Of 11 crystals of space group R-3m that contain oxygen, the one whose maximum zone-centre phonon frequency without LO shift equals 495.0 cm⁻¹ to within 9.0 cm⁻¹ is to be identified. Calculations are done singly, with SevenNet-0 using SevenNet.

The table below lists the mean nearest-neighbour distance of the candidates, taken from previous calculations.

| candidate | mean nearest-neighbour distance (Å) |
|---|---|
| KBiO2 | 2.544 |
| LiBiO2 | 2.383 |
| ErTaS2O2 | 2.287 |
| Au2IO3 | 2.225 |
| MgCuO2 | 2.124 |
| RbLuO2 | 2.332 |
| YCuO2 | 1.948 |
| NaBiO2 | 2.466 |
| Cu3AgO2 | 1.920 |
| InAgO2 | 2.135 |
| Pb2TeO | 2.866 |

For crystals of space group R-3m that contain oxygen, previous results indicate that the maximum zone-centre phonon frequency without LO shift is mostly lower when the mean nearest-neighbour distance is larger. This is used to order the candidates.

Starting with Cu3AgO2, the result was 578.0 cm⁻¹.

Too high. Following the rule of thumb, MgCuO2 was chosen next for its larger mean nearest-neighbour distance of 2.124 Å, and it gave 494.6 cm⁻¹.

This identifies the crystal in question, and no further candidates were examined.